Among 12 point defects in crystals that contain silicon, the one with a maximum gap near the Fermi level of 4.979 eV, within 0.100 eV, is sought. Candidates are calculated one after another with PBE, using the unnamed code.

The change in volume per atom of each candidate, known from earlier calculations, is listed in the following table.

| candidate | crystal structure | defect | change in volume (%) |
|---|---|---|---|
| Si2GeN4 | Cc | V-doped, cell of 28 atoms | 2.093 |
| Si7GeC8 | R3m | 12.5% N | −0.550 |
| Hf2SiGeO8 | I-4 | Sb-doped, cell of 60 atoms | 2.367 |
| Si2GeO6 | C2 | In-doped, cell of 36 atoms | 4.031 |
| SiGe | zinc blende | P-doped, cell of 32 atoms | −1.205 |
| Si4SnC5 | R3m | Sb-doped, cell of 70 atoms | 1.298 |
| Y2Si2O7 | P2_1/m | Ba-doped, cell of 44 atoms | 4.326 |
| ZrHfSi2O8 | I-4m2 | Nb-doped, cell of 48 atoms | −0.159 |
| Si4GeC5 | P3m1 | Bi-doped, cell of 40 atoms | 3.393 |
| Mg2SiSnN4 | I-4 | C-doped, cell of 40 atoms | 0.891 |
| SiGe2Sn3C6 | Cm | Ga-doped, cell of 36 atoms | 0.140 |
| ZnSiO3 | C2/m | N-doped, cell of 30 atoms | 0.364 |

The choice was guided by a trend found in earlier results for point defects in crystals that contain silicon: where the change in volume per atom is larger, the maximum gap near the Fermi level is mostly larger as well. Starting with Nb-doped ZrHfSi2O8, the calculated value is 3.215 eV. The value falls short of the target. The next candidate therefore has a larger change in volume per atom: V-doped Si2GeN4, at 2.093 %, which gives 1.401 eV. Contrary to the rule of thumb, V-doped Si2GeN4 gives a value further from the target. The change in volume per atom is therefore not the sole factor, and the search goes on. Since the result is too low, Ba-doped Y2Si2O7 is chosen next for its larger change in volume per atom of 4.326 %. Its calculated value is 4.978 eV. As the result lies within the tolerance, the search ended with this crystal.